This search looks for a band gap of 1.186 eV, within 0.090 eV, among 9 crystals that contain nitrogen. Each candidate is calculated in turn with LDA in Quantum ESPRESSO 7.5. Before computing these properties, we relaxed each structure with HSE06. The mean atomic mass is already known for every candidate, as listed below.

```
candidate        mean atomic mass (u)
HfSi5N8 (I-4)                    30.8
ZnSiN2 (Pna2_1)                  30.4
BaTaNO2 (P4mm)                   72.9
Sc2AlN3 (C2/c)                   26.5
SrTaNO2 (P4mm)                   62.9
AlBN2 (R3m)                      16.5
CaTaNO2 (P4mm)                   53.4
CaHfN2 (P4/nmm)                  61.6
SrN6 (Fddd)                      24.5
```

Earlier results for crystals that contain nitrogen show that a higher mean atomic mass mostly goes with a smaller band gap. This trend guides the choice of candidates. The first candidate is HfSi5N8. Its band gap comes out as 3.356 eV. Since the value is above the target, we try BaTaNO2, with a higher mean atomic mass of 72.9 u. This gives 1.204 eV. The target, 1.186 eV, is thus met by this crystal. In total the search took two runs.